I searched for the biaxial strain in the (0001) plane that gives MgZn4Cd3O8 (P3m1) a mean nearest-neighbour distance of 2.041 Å, accepting a deviation of 0.001 Å. All runs used MACE-MPA-0 with MACE 0.3.16. No settings other than -2, -1, 0, +1 and +2 % can be used for the runs.

At 0 %, the calculation gives 2.030 Å. At this point the result is too low. It is known that stretching a crystal usually moves its atoms apart, so the search moves to +1 %. This gives 2.036 Å. A straight line through the last two runs reaches the target at about +1.8 %. The nearest available setting is +2 %, which gave 2.041 Å. This meets the target within the tolerance. The search is complete after three runs.